## Finding the biaxial strain in the (001) plane at which LaSe (rock salt) reaches a given product of resistivity and mean free path

Using PBEsol in the unnamed code, we search for the biaxial strain in the (001) plane at which the product of resistivity and mean free path of LaSe (rock salt) lies within 0.02 ×10⁻¹⁶ Ω m² of 12.05 ×10⁻¹⁶ Ω m². The setting cannot be varied freely here, because results can be obtained at 0, +0.5, +1 and +1.5 % and at no other values.

The first run, at 0 %, gives 11.75 ×10⁻¹⁶ Ω m². With the first setting taken from one end of the range, the value it gives is too low, and so the search can only continue in one direction. Moving on to +1 %, we obtain 11.94 ×10⁻¹⁶ Ω m². A straight line through the last two runs reaches the target at about +1.58 %. The nearest available setting is +1.5 %, and it gives 12.06 ×10⁻¹⁶ Ω m². That is close enough to 12.05 ×10⁻¹⁶ Ω m² to meet the tolerance, and the search is therefore finished.